**Locating a required minimum direct gap among crystals that contain lead**

Aim: to find which of 13 crystals that contain lead has a minimum direct gap of 0.9 eV, within 0.1 eV. The minimum direct gap is calculated with rev-vdW-DF2 in VASP, one candidate at a time. Already available for all candidates is the mean atomic mass, tabulated below.

| candidate | structure | mean atomic mass (u) |
|---|---|---|
| SnPbSeC | R3m | 104.2 |
| ZnPbNCl | P3m1 | 80.5 |
| Pb4Se3S | P4/mmm | 137.2 |
| Pb2TeSe | P4/nmm | 155.2 |
| PbTiO3 | R3m | 60.6 |
| PbO | wurtzite | 111.6 |
| ZnPb4Se4S | I4mm | 124.2 |
| PbS | rock salt | 119.6 |
| PbBi2Se4 | R-3m | 134.4 |
| SnPbCl4 | P2/m | 78.0 |
| Pb2Bi2Se5 | P-3m1 | 136.4 |
| SrPbPI | R3m | 113.2 |
| ZnPb3O4 | Cm | 93.9 |

The choice is guided by earlier results for crystals that contain lead: in most of them, a higher mean atomic mass is accompanied by a smaller minimum direct gap. First to be calculated is ZnPbNCl, with 1.7 eV. This is too high, so a crystal with a higher mean atomic mass is taken next: SnPbSeC, with 104.2 u. It gives 0.5 eV. A straight line through the last two results puts the target at a mean atomic mass of about 96.3 u. Of the remaining candidates, ZnPb3O4 (93.9 u) comes nearest, and it gives 0.8 eV. The crystal sought has thus been found, and the search is complete.